The strain along [010] under uniaxial stress at which the density of W7Mo (C2/m) attains 17.669 g/cm³, to within 0.007 g/cm³, is to be determined. For this purpose, calculations are carried out with SevenNet-l3i5 using SevenNet. The settings open to calculation are restricted to -1.6, -0.8, 0, +0.8 and +1.6 %.

The first run, at 0 %, gives 17.742 g/cm³. Because the current result is too high and stretching a crystal usually lowers its density, the search proceeds to +0.8 %. The value found there is 17.706 g/cm³. If the last two runs are joined by a straight line, the target is reached at about +1.62 %. The nearest setting that can be used is +1.6 %, where the value is 17.670 g/cm³. With this result the target of 17.669 g/cm³ is reached within the tolerance, and the search is ended.